## Search over share of P replaced by As for a wanted volume per atom of TaWMoP3 (Amm2)

It was to be found at which share of P replaced by As the volume per atom of TaWMoP3 (Amm2) comes to 15.7 Å³, within 0.1 Å³. For this, calculations were run with SevenNet-l3i5 in SevenNet 0.13.0. The answer has to be looked for among 0, 33.3, 66.7, 83.3 and 100 %, since runs are possible at these settings only.

The first run, at 100 %, gave 16.9 Å³.
Since the first run already used an extreme setting and its value came out too high, the search could only continue in one direction. The next run was made at 83.3 %, which gave 16.7 Å³.
The direction was right but the step too short, so the search went on to 66.7 %, which gave 16.4 Å³.
From a straight line through the last two runs, the target is expected at about 28 %. The closest available setting is 33.3 %, and it gave 15.7 Å³.
The target of 15.7 Å³ is met within the tolerance, so no further runs were needed.